# Screening crystals that contain carbon for a target density of states near the Fermi level

Among 13 crystals that contain carbon, one is wanted with a density of states near the Fermi level of 0.179 states/eV per atom, give or take 0.009 states/eV per atom. The density of states near the Fermi level comes from vdW-DF-cx calculations in VASP, run for one candidate at a time. All calculations start from structures that had already been relaxed with PBEsol. The mean atomic mass of each candidate is already known and listed below.

<table>
<tr><th>candidate</th><th>structure</th><th>mean atomic mass (u)</th></tr>
<tr><td>Ta3C2</td><td>P6_3/mmc</td><td>113.37</td></tr>
<tr><td>Si4Ge3C</td><td>Amm2</td><td>42.78</td></tr>
<tr><td>Zr3C2</td><td>P6_3/mmc</td><td>59.54</td></tr>
<tr><td>Si4GeC</td><td>P3m1</td><td>32.83</td></tr>
<tr><td>LuC2</td><td>I4/mmm</td><td>66.33</td></tr>
<tr><td>LaC2</td><td>I4/mmm</td><td>54.31</td></tr>
<tr><td>YC2</td><td>I4/mmm</td><td>37.64</td></tr>
<tr><td>Si2GeC</td><td>R3m</td><td>35.20</td></tr>
<tr><td>InAgB2C2</td><td>P-3m1</td><td>44.72</td></tr>
<tr><td>LiAgB2C2</td><td>P-3m1</td><td>26.74</td></tr>
<tr><td>NaAgB2C2</td><td>P-3m1</td><td>29.42</td></tr>
<tr><td>SnC7</td><td>Cm</td><td>25.35</td></tr>
<tr><td>CuAgB2C2</td><td>P-3m1</td><td>36.18</td></tr>
</table>

For crystals that contain carbon, earlier results point to a simple pattern: the mean atomic mass and the density of states near the Fermi level tend to rise together. A higher mean atomic mass mostly means a higher density of states near the Fermi level, and the choice follows from that. The first candidate is LuC2, and its density of states near the Fermi level comes out as 0.230 states/eV per atom. Too high. Moving to a lower mean atomic mass, the next choice is Zr3C2 (59.54 u), which yields 0.216 states/eV per atom. From a straight line through the last two points, the target corresponds to a mean atomic mass of roughly 41.60 u. Among the remaining crystals, Si4Ge3C with 42.78 u comes closest. It gives 0.128 states/eV per atom. Drawing a straight line through the two latest results, the target should lie near a mean atomic mass of 52.49 u. The closest remaining candidate is LaC2 (54.31 u), which yields 0.335 states/eV per atom. A linear estimate from the last two results points to a mean atomic mass of about 45.62 u. InAgB2C2, at 44.72 u, is the nearest of those left, and its result is 0.176 states/eV per atom. The result falls within the tolerance, so this crystal is the answer and no more candidates need checking.